# Finding the biaxial strain in the (001) plane that gives Si3Ge4Sn (Amm2) the wanted volume per atom

This section looks for the biaxial strain in the (001) plane that brings the volume per atom of Si3Ge4Sn (Amm2) to 22.8 Å³ within 0.1 Å³. Each run is a PBE calculation in VASP. The settings we are able to run are -3, -2, -1 and 0 %, and no others.

The first setting is 0 %, which gives 23.8 Å³. The result so far is too high. Since stretching a crystal usually gives it more volume, the next run uses -1 %, which gives 23.5 Å³.

A straight line through the last two runs reaches the target at about -3.3 %. The nearest setting available is -3 %, which gives 22.8 Å³. The result lies within the tolerance, which completes the search.